Search over biaxial strain in the (110) plane for a chosen Fermi velocity of NiO (rock salt)

The question here is which biaxial strain in the (110) plane brings the Fermi velocity of NiO (rock salt) to 2.983 ×10⁵ m/s, within 0.010 ×10⁵ m/s. I ran PBE in GPAW to find it. The available runs cover -1.6, -0.8, 0, +0.8 and +1.6 % and nothing in between.

The first run, at 0 %, gives 2.876 ×10⁵ m/s.

Since the result is too low and one point gives no direction, I add a run at -0.8 %. It gives 2.911 ×10⁵ m/s.

The linear estimate from the last two points is -2.45 %. I take -1.6 % as the nearest available setting. It gives 2.977 ×10⁵ m/s.

That is within the tolerance, so I ended the search here after three runs.

The table below gives every run, in the order in which I ran them.

| strain (%) | mean Fermi velocity (×10⁵ m/s) |
|---|---|
| 0 | 2.876 |
| -0.8 | 2.911 |
| -1.6 | 2.977 |